**Finding the pressure that gives SnPBr (P3m1) a chosen maximum zone-centre phonon frequency without LO shift**

The question here is at which pressure the maximum zone-centre phonon frequency without LO shift of SnPBr (P3m1) reaches 316.1 cm⁻¹, within 0.5 cm⁻¹. We answer it with calculations using r2SCAN+rVV10 in VASP 6.6.1. Calculations are available only at the following settings: 0, 0.5, 1 and 2 GPa.

A first calculation at 2 GPa yields 325.2 cm⁻¹. The first run was made at an extreme setting, and the result was above the target. Only one side of the range is left to try. With 0.5 GPa the value is 318.3 cm⁻¹. A straight line through the two latest points meets the target at roughly 0.02 GPa, so the next run is at the nearest available setting, 0 GPa. It yields 315.8 cm⁻¹. That is close enough to the target of 316.1 cm⁻¹, and the search ends after three runs.